Calculations with PBE, run in VASP, are used to locate the biaxial strain in the (010) plane at which the density of TaNbCN (Pmm2) comes to 10.68 g/cm³, with a tolerance of 0.04 g/cm³. Calculations are available at -1.2, 0, +1.2 and +2.4 % and at no other settings.

We begin at 0 %, where the calculation yields 10.98 g/cm³.

So far the result is too high. It is known that stretching a crystal usually lowers its density, and this points the search toward +2.4 %. The value there is 10.61 g/cm³.

With the target between the values at 0 % and +2.4 %, the next setting is +1.2 %, lying between these two. The result is 10.79 g/cm³.

Both +1.2 % and +2.4 %, adjacent in the list of settings, give results on opposite sides of the target of 10.68 g/cm³, and neither is close enough. The nearer is +2.4 %, with 10.61 g/cm³. Interpolating linearly between them gives about +1.9 %.